Effect of strain along [001] under uniaxial stress on the transverse strain of Al4Sb2AsP (Cm)

At which strain along [001] under uniaxial stress does the transverse strain of Al4Sb2AsP (Cm) reach 0.81 %, within 0.08 %? Calculations with PBEsol in SIESTA answer this. Values are available at -3, -1.5, +1.5 and +3 %. Other settings have no entries.

We start at +3 %. This gives -0.76 %. The current value is too low. The next setting is +1.5 %, because a crystal that is stretched in one direction usually shrinks across it. The result is -0.39 %. A linear estimate places the target at about -3.4 %. So the next run is at -3 %, which gives 0.82 %. The result is within the tolerance, so no further run is needed.